**Matching a target lattice parameter a within a set of crystals of space group P-3m1 that contain arsenic**

Our target is a lattice parameter a of 4.77 Å, within 0.04 Å, among 10 crystals of space group P-3m1 that contain arsenic. Candidates are calculated one at a time with PBEsol in the unnamed code.

We start from the mean atomic mass, known in advance for all candidates:

| candidate | mean atomic mass (u) |
|---|---|
| CaMg2As2 | 48 |
| EuCd2As2 | 105 |
| Ba2Ag2BiAs | 129 |
| BaCd2As2 | 102 |
| As2O3 | 40 |
| SrMg2As2 | 57 |
| MgBe2As2 | 38 |
| Mg3As2 | 45 |
| NbMoAs2 | 85 |
| LaAl2As2 | 69 |

Earlier results for crystals of space group P-3m1 that contain arsenic show that those with a higher mean atomic mass mostly have a larger lattice parameter a, and we use this to guide the choice among them.

For SrMg2As2, the first candidate, we obtain 4.40 Å.

The value lies below the target, so we move to LaAl2As2, whose higher mean atomic mass of 69 u should help. It gives 4.43 Å.

This is too low, so we turn to a crystal with a higher mean atomic mass: BaCd2As2, whose mean atomic mass is 102 u. It gives 4.50 Å.

Since the value is too low, the next candidate should have a higher mean atomic mass. We chose Ba2Ag2BiAs, with 129 u, and found 4.76 Å.

The result falls within the tolerance, so this is the crystal the search was after.